### A survey of crystals that contain tin in search of a wanted minimum direct gap

Which of 14 crystals that contain tin has a minimum direct gap of 4.85 eV, within 0.20 eV? We answer this by calculating candidates one by one with mBJ in VASP. The geometries used here come from an earlier relaxation with r2SCAN. Below we list the mean atomic mass of all candidates, which is already known.

| candidate | mean atomic mass (u) |
|---|---|
| Li2CdSnS4 (Pmn2_1) | 47 |
| NiSnO3 (R3c) | 45 |
| Ba3Sn2 (P4_32_12) | 130 |
| Sr2TiSnO6 (P4/mmm) | 44 |
| BaSn2PbO6 (Amm2) | 68 |
| BaSr2Sn3O9 (P4/mmm) | 54 |
| Si3SnO8 (Pmmm) | 28 |
| SnH5CI3N2 (Amm2) | 45 |
| Si3Sn3N8 (R3) | 39 |
| Si2SnO6 (C222) | 30 |
| Si3SnO8 (Cmmm) | 28 |
| Ti3SnPb2O9 (P4/mmm) | 55 |
| TiCd2SnO6 (R3) | 49 |
| TiSnPb2O6 (Fm-3m) | 68 |

Since earlier results for crystals that contain tin show that a higher mean atomic mass mostly goes with a smaller minimum direct gap, this trend serves as a guide in the search.

The search opens with BaSn2PbO6, whose minimum direct gap is 3.41 eV.

Since the result is too low, we move to Sr2TiSnO6, whose mean atomic mass of 44 u is lower. Its result is 3.87 eV.

Being below the target, this points to a lower mean atomic mass, so we try Si3SnO8 (Pmmm) at 28 u. It yields 4.74 eV.

This is the crystal we wanted, and the search ended after three runs.